**Screening of crystals of three elements for a target transverse speed of sound**

The task was to find which of 11 crystals of three elements had a transverse speed of sound of 1.9 km/s, within 0.1 km/s. The transverse speed of sound was calculated with SevenNet-0 in SevenNet for one candidate at a time.

The table below lists the mean nearest-neighbour distance of each candidate, taken from earlier calculations.

```
candidate  structure  mean nearest-neighbour distance (Å)
VW3Si8          Immm                               2.5893
Ti4TeO3        P-6m2                               2.2682
CaTa2O6        Fm-3m                               2.0754
Ti2NbN3        P-3m1                               2.1492
CdPbSe2       P4/mmm                               2.9979
InFeO3           R-3                               2.0380
Al5CuAg        P-6m2                               2.7075
NbCo10Mo         R-3                               2.4958
Fe2NiCu2        Immm                               2.4574
Na3ICl2         C2/c                               2.8800
ZrSi2C3         P3m1                               1.9486
```

For crystals of three elements, earlier results had shown that a larger mean nearest-neighbour distance mostly went with a lower transverse speed of sound. The next candidate was chosen with this in mind. The first candidate was Ti2NbN3, with a calculated transverse speed of sound of 4.0 km/s. To bring the value down, a candidate with a larger mean nearest-neighbour distance was needed. The choice was Na3ICl2, at 2.8800 Å, and its result was 1.9 km/s. This crystal was therefore the one sought, found after two runs.